Problem: at which pressure does the volume per atom of Hf3Nb2C5 (R-3m) reach 11.56 Å³, within 0.02 Å³? We answer this with PET-OMAD-S calculations in UPET. Calculations are available only at the following settings: 0, 2.5, 5 and 10 GPa.

At 0 GPa, the first result is 11.69 Å³. Recall that pressure lowers the volume per atom. The value so far being too high, the next run takes 2.5 GPa, and the result is 11.57 Å³. This is within the tolerance, so the search ends.